You vary the biaxial strain in the (001) plane for Al2GaInN4 (Cm) until its strain normal to the plane comes to 0.80 % within 0.20 %. The calculations run in VASP with PBEsol. You can run the calculation only at -2, -1, +1 and +2 %.

Run one uses -2 % and returns 1.60 %. The current value is too high. From physics we know that a crystal that is stretched in a plane usually gets thinner across it, so -1 % is the sensible next choice. It yields 0.80 %. With this result the search is complete.